Target electronic permittivity of WSe2 (P6_3/mmc): scan over strain along [0001] under uniaxial stress

This search looked for the strain along [0001] under uniaxial stress at which WSe2 (P6_3/mmc) had an electronic permittivity of 14.3, within 0.1. All runs used PBE+D3(BJ) in VASP. The available settings were -4.5, -3, -1.5 and 0 %, and no runs were made at other values.

Starting at 0 %, the calculation returned 13.1. The first result, obtained at the end of the available range, was too low. Only one direction was left to search, and -1.5 % was tried next. It gave 13.5. Drawing a straight line through the last two results gave about -4.5 % for the target. The run at -4.5 %, the nearest possible setting, gave 14.3. This was close enough to the target, and we stopped the search at that point.

The table below lists all runs described above, in the order in which they were made.

| strain (%) | electronic relative permittivity |
|---|---|
| 0 | 13.1 |
| -1.5 | 13.5 |
| -4.5 | 14.3 |